### Finding a target maximum zone-centre phonon frequency without LO shift among crystals of space group Pmmm

This search looked among 13 crystals of space group Pmmm for one with a maximum zone-centre phonon frequency without LO shift of 192.8 cm⁻¹, within 30.0 cm⁻¹. Candidates were calculated one after another using PBEsol in VASP. For each candidate, the mean nearest-neighbour distance from earlier calculations is given here.

```json
[
  {"candidate": "MgCd3O4", "mean nearest-neighbour distance (Å)": 2.2525},
  {"candidate": "Si3GeO8", "mean nearest-neighbour distance (Å)": 1.7867},
  {"candidate": "Ti2SiGe", "mean nearest-neighbour distance (Å)": 2.6161},
  {"candidate": "InNiAu2", "mean nearest-neighbour distance (Å)": 2.8293},
  {"candidate": "TiSi3O8", "mean nearest-neighbour distance (Å)": 1.7898},
  {"candidate": "NbCoNiIr", "mean nearest-neighbour distance (Å)": 2.6016},
  {"candidate": "TiNbCu2", "mean nearest-neighbour distance (Å)": 2.6528},
  {"candidate": "Co2PdPt", "mean nearest-neighbour distance (Å)": 2.6151},
  {"candidate": "SnSiO4", "mean nearest-neighbour distance (Å)": 1.8786},
  {"candidate": "NaCdHBr2", "mean nearest-neighbour distance (Å)": 2.5290},
  {"candidate": "TiSi2SnO8", "mean nearest-neighbour distance (Å)": 1.8482},
  {"candidate": "Ag3Pt", "mean nearest-neighbour distance (Å)": 2.8023},
  {"candidate": "GeSnO4", "mean nearest-neighbour distance (Å)": 1.9528}
]
```

Candidates were chosen using a trend seen in earlier results for crystals of space group Pmmm, where a larger mean nearest-neighbour distance mostly came with a lower maximum zone-centre phonon frequency without LO shift.

First, GeSnO4 was calculated, giving 830.0 cm⁻¹. This was too high, so a crystal with a larger mean nearest-neighbour distance came next: NaCdHBr2, with a mean nearest-neighbour distance of 2.5290 Å. It gave 1582.7 cm⁻¹. Against expectation from the mean nearest-neighbour distance, the result for NaCdHBr2 moved away from the target. The search continued with other candidates. To bring the value down, a larger mean nearest-neighbour distance was needed. InNiAu2, with a mean nearest-neighbour distance of 2.8293 Å, came next and gave 174.8 cm⁻¹. With this, the crystal matching 192.8 cm⁻¹ had been found, after three runs.